**Effective electron mass across crystals of space group P312 that contain oxygen: searching for a target value**

Out of 14 crystals of space group P312 that contain oxygen, the goal is one with an effective electron mass of 1.80 mₑ, within 0.05 mₑ. Candidates are calculated one after another with PBEsol in VASP 6.6.1. Previous calculations have already provided the minimum direct gap of all candidates, as shown here:

```
candidate  minimum direct gap (eV)
GaBiTeO6                      2.33
CdMoSiO6                      2.13
CaMoSnO6                      2.20
ScGaCu2O4                     1.64
CaHfMoO6                      2.84
TiGeO4                        4.08
CaTiMoO6                      2.83
ScInCu2O4                     1.27
CaBiAsO6                      1.85
HfGeO4                        4.48
BaBiAsO6                      1.80
GeSnO4                        2.51
Ti3GeO8                       3.53
BaTaSbO6                      2.71
```

For crystals of space group P312 that contain oxygen, previous results suggest that the minimum direct gap and the effective electron mass tend to rise together. So a candidate with a larger minimum direct gap is likely to have a larger effective electron mass as well.

I started with BaBiAsO6, which gives 0.47 mₑ. We are below the target, so I chose Ti3GeO8, which has a larger minimum direct gap (3.53 eV). The calculation gives 1.49 mₑ. A straight line through the last two results puts the target at a minimum direct gap of about 4.06 eV. Of the remaining candidates, TiGeO4 comes nearest (4.08 eV), and it gives 1.82 mₑ. So this crystal is the one, found after three runs.